Calculations with PBE in VASP 6.6.1 are used to find the share of Mo replaced by W at which the mean nearest-neighbour distance of CoIrMo6 (Pm-3) matches 2.525 Å, with a tolerance of 0.002 Å. Runs were possible at 0, 33.3, 50, 83.3 and 100 % only, and the discussion below is confined to these settings.

As a starting point, the calculation at 83.3 % gives 2.540 Å. Because the value is too high and one run does not show which way to move, a second setting, 100 %, is tried. The result there is 2.548 Å.

The straight line defined by the last two results crosses the target at roughly 52 %. The run at 50 %, the nearest setting, gives 2.531 Å. Drawing a straight line through the two most recent results, the target would be met at approximately 32 %. The calculation is therefore made at 33.3 %, the nearest available setting, and gives 2.525 Å. This lies within the tolerance, and the search therefore ends after four runs.